In this exercise, the minimum direct gap of 11 crystals of space group Cmmm is calculated candidate by candidate with r2SCAN+rVV10 in VASP 6.6.1, until one is found at 3.0 eV within 0.1 eV. For each candidate, the mean nearest-neighbour distance has already been calculated. The table gives these values.

| candidate | mean nearest-neighbour distance (Å) |
|---|---|
| GeSnO4 | 1.923 |
| Ge3SnO8 | 1.907 |
| Mg3ZnO4 | 2.091 |
| Sc2InBN4 | 2.034 |
| ZrSnO4 | 2.070 |
| SnSiO4 | 1.831 |
| Sc2AlInN4 | 2.170 |
| Sc3AlN4 | 2.174 |
| Sc3GaN4 | 2.195 |
| Zr2TiPb3O9 | 2.106 |
| Sc3InN4 | 2.247 |

Earlier results for crystals of space group Cmmm show that those with a larger mean nearest-neighbour distance mostly have a smaller minimum direct gap. This guides the choice of the next candidate.

For Sc2AlInN4, the first candidate, the minimum direct gap is found to be 1.3 eV.

Too low a value calls for a smaller mean nearest-neighbour distance. The next candidate is GeSnO4, at 1.923 Å, and it yields 1.8 eV.

As the result is too low, we proceed to SnSiO4, whose mean nearest-neighbour distance of 1.831 Å is smaller. The calculation gives 3.0 eV.

The result matches the target of 3.0 eV within the tolerance, so this is the crystal we were looking for.